Our target is a density of 7.098 g/cm³, within 0.300 g/cm³, among 11 crystals that contain iron. The density is calculated one crystal at a time with PBEsol in VASP 6.6.1. The table below gives the mean atomic mass of each candidate, which is known beforehand.

| candidate | structure | mean atomic mass (u) |
|---|---|---|
| Zn2Fe6SeC | P4/mmm | 56 |
| Ce2FeIrSi2 | P-4m2 | 97 |
| Fe2Sb2P3Cl3 | Pmm2 | 55 |
| Fe2CoPt | P4mm | 91 |
| Ba2TaFeO6 | P4/mmm | 61 |
| MnFeNi5Pt | Amm2 | 75 |
| Fe2CoPt5 | I4/mmm | 143 |
| Na2Fe3P2Cl2 | C2/c | 38 |
| Al2Fe3Mo3 | R-3m | 64 |
| Fe2CoNi | Cmmm | 57 |
| Mg14FeCuO16 | P4/mmm | 22 |

Earlier results give a guide for crystals that contain iron: when the mean atomic mass is higher, the density is mostly higher as well. The first candidate is Ba2TaFeO6, and its density comes out as 7.688 g/cm³. The value is too high. Going to a lower mean atomic mass, the next candidate is Fe2CoNi at 57 u, giving 8.842 g/cm³. The result for Fe2CoNi moved away from the target, against the rule of thumb, so the mean atomic mass is not all that counts. We carry on with the search. Since the result is above the target, we pick Na2Fe3P2Cl2, with a lower mean atomic mass of 38 u. Result: 3.695 g/cm³. A straight line through the last two results puts the target at a mean atomic mass of about 51 u. Of those left, Fe2Sb2P3Cl3 comes nearest (55 u), and it gives 4.681 g/cm³. Below the target, so we choose Zn2Fe6SeC, whose mean atomic mass of 56 u is higher, and obtain 7.002 g/cm³. This crystal meets the target, and we stop after five runs.